Films that contain oxygen: identification of a crystal with a specified electron affinity

The search covers 12 films that contain oxygen, with the aim of finding an electron affinity of 5.1 eV (tolerance 0.1 eV). Candidates were calculated one after another with MS2 in VASP 6.6.1. All crystal structures were relaxed beforehand with r2SCAN. The table below lists the band gap of each candidate as known from earlier calculations.

```
candidate        crystal structure    film  band gap (eV)
Al2O3(100)                    C2/m  11.6 Å          4.869
YAsO4(110)                I4_1/amd   5.0 Å          4.031
GeSnO4(001)                 I4_1/a  10.7 Å          1.661
HfSnO4(100)                   Cmmm  13.5 Å          1.740
ZrGeO4(001)                 I4_1/a   5.3 Å          4.044
BiPO4(001)                    Cmcm  10.8 Å          4.102
Ta2O5(001)                    C2/c   8.0 Å          3.195
NaMoO3F(010)                P2_1/m   3.7 Å          4.008
NaNO2(010)                    Imm2  13.5 Å          2.387
KAlMo2O8(10-10)              P-3m1   9.7 Å          0.666
ZnWO4(010)                    P2/c  11.4 Å          3.121
MgO(10-10)                wurtzite  11.4 Å          3.118
```

Within films that contain oxygen, earlier results link a larger band gap to a smaller electron affinity in most cases. The candidates were chosen on this basis.

1. The first candidate is ZrGeO4(001), with an electron affinity of 3.5 eV.
2. Since the value falls short of the target, NaNO2(010) was taken next because of its smaller band gap of 2.387 eV. The result is 4.2 eV.
3. Too low. Moving to a smaller band gap, the next candidate is GeSnO4(001) (1.661 eV), which yields 6.4 eV.
4. Connecting the last two results by a straight line gives a band gap of about 2.090 eV for the target. The next candidate, HfSnO4(100) (1.740 eV), gives 5.8 eV.

The search was stopped after four runs. According to the results so far and the rule used to select candidates, the sought crystal should have a band gap in the range 1.740 eV to 2.387 eV. No untried candidate lies in this range, and the closest value obtained was 5.8 eV, for HfSnO4(100).